Minimum direct gap of crystals of three elements: search for a set value

Task: among 12 crystals of three elements, find one with a minimum direct gap of 2.9 eV (tolerance 0.1 eV). Method: r2SCAN+D4, in VASP, one candidate per run. All structures were first relaxed with PBE. The mean atomic mass of each candidate is already known:

```
candidate  structure  mean atomic mass (u)
Ba3Se2S        P-6m2                 100.3
Cs6Cl4O         R-3c                  86.8
Al2AsP           R3m                  40.0
AlInO3           R3c                  38.0
Cs6Br4O         R-3c                 103.0
CdHg5Te6          C2                 156.7
Bi2SeO2       I4/mmm                 105.8
MgGa2O4          R3m                  32.5
AlIn3As4         R3m                  83.9
MgCd2Te3        P3m1                 105.3
Mg3Se2S        P-6m2                  43.8
In2CdO4       spinel                  58.0
```

Earlier results for crystals of three elements show that those with a higher mean atomic mass mostly have a smaller minimum direct gap. This guides the choice among the candidates.

1. Starting with Mg3Se2S, the minimum direct gap comes out as 2.6 eV.
2. Below the target, so the choice moves to a lower mean atomic mass. AlInO3 (38.0 u) gives 2.9 eV.

The target is 2.9 eV, and this crystal meets it. Total: two runs.